We want to know the pressure at which H3SeC4 (P2_1/c) has a minimum direct gap of 3.25 eV, to within 0.01 eV. The runs below were done with HSE06+D3 in VASP 6.6.1. Keep in mind that runs exist for 0, 1, 2, 3 and 4 GPa only.

At 4 GPa, the first run gives 3.20 eV. With the first run at the edge of the range and its value too low, there is just one direction left. We continue with 2 GPa and obtain 3.29 eV. A straight line through the last two runs reaches the target at about 2.9 GPa. The nearest setting available is 3 GPa, which gives 3.25 eV. The target is reached at 3 GPa, where the value is 3.25 eV. That took three runs altogether.

For reference, all of these runs are collected in the following table, in the order they were carried out.

| pressure (GPa) | minimum direct gap (eV) |
|---|---|
| 4 | 3.20 |
| 2 | 3.29 |
| 3 | 3.25 |